Finding the share of Pb replaced by Si that gives Mg2Pb (antifluorite) the mean nearest-neighbour distance I want

Which share of Pb replaced by Si brings the mean nearest-neighbour distance of Mg2Pb (antifluorite) to 2.777 Å, within 0.010 Å, can be answered with PBEsol calculations in VASP, and that is what was done here. Runs are only possible at 0, 25, 50, 75 and 100 %, so the answer has to come from one of those settings.

At 25 %, the first result is 2.845 Å. That is too high, and since a single run does not show which way to go, a second run was made at 50 %, giving 2.812 Å.

Drawing a straight line through the two most recent points puts the target near 77 %, so the next run is at 75 %, the closest setting available, and it yields 2.777 Å. The result is within the tolerance, which ends the search after three runs.

Putting the runs together in the order they were made gives the following table.

| share replaced (%) | mean nearest-neighbour distance (Å) |
|---|---|
| 25 | 2.845 |
| 50 | 2.812 |
| 75 | 2.777 |